Which of 12 crystals of three elements has a minimum direct gap of 3.293 eV, within 0.200 eV? We calculate the minimum direct gap one candidate at a time with HSE06 in the unnamed code. Before the calculations, the structures were relaxed using PBEsol. The mean atomic mass is already known for each candidate and is listed below.

```
candidate	structure	mean atomic mass (u)
Li2AuCl3	P-3m1	52.9
HfTiO4	P2_1/m	48.4
CdSn5O6	Cm	66.8
SiC3O8	C2	16.0
Zr3HfO8	P-42m	48.3
Zn5Se2S3	R3m	58.1
Si3GeO8	P3m1	23.7
TiC3O8	C2	17.7
ZnSn5O6	Cm	62.9
ScAlN2	P4/mmm	25.0
MgCdSe2	P3m1	73.7
ZrSn2N4	Pm	55.0
```

Earlier results for crystals of three elements show that those with a higher mean atomic mass mostly have a smaller minimum direct gap, which guides our choice among them. We start with HfTiO4, which gives 5.346 eV. To bring the value down, the search moves to a higher mean atomic mass and takes ZnSn5O6 (62.9 u), which gives 1.555 eV. Drawing a straight line through the latest two results gives a mean atomic mass of about 56.3 u. We calculate ZrSn2N4 (55.0 u) and obtain 1.882 eV. The value is too low, and Li2AuCl3, having a lower mean atomic mass of 52.9 u, is therefore examined. It gives 3.398 eV. This is the crystal we were after, which completes the search.